# Screening crystals of space group P6_3/mmc by maximum zone-centre phonon frequency without LO shift

Which of 10 crystals of space group P6_3/mmc has a maximum zone-centre phonon frequency without LO shift of 241 cm⁻¹, within 20 cm⁻¹? To answer this, r2SCAN+D3(BJ) calculations in the unnamed code were run for one candidate at a time. For reference, the candidates' mean nearest-neighbour distances from earlier calculations were as follows.

```
candidate  mean nearest-neighbour distance (Å)
GaCuO2                                  1.8791
GaSe                                    2.4428
VS2                                     2.3512
WSe2                                    2.5284
VTe2                                    2.7046
NaTaO2                                  2.1814
MoS2                                    2.4004
MoSe2                                   2.5248
InSe                                    2.6431
GaS                                     2.3257
```

Earlier data on crystals of space group P6_3/mmc linked a larger mean nearest-neighbour distance with a lower maximum zone-centre phonon frequency without LO shift in most cases. This relation, limited to crystals of space group P6_3/mmc, directed the search.

1. Candidate 1, MoS2, gave a maximum zone-centre phonon frequency without LO shift of 476 cm⁻¹.
2. Above target, so the search moved to a larger mean nearest-neighbour distance: InSe (2.6431 Å) gave 228 cm⁻¹.

This was the crystal sought, and the search for 241 cm⁻¹ ended after two runs.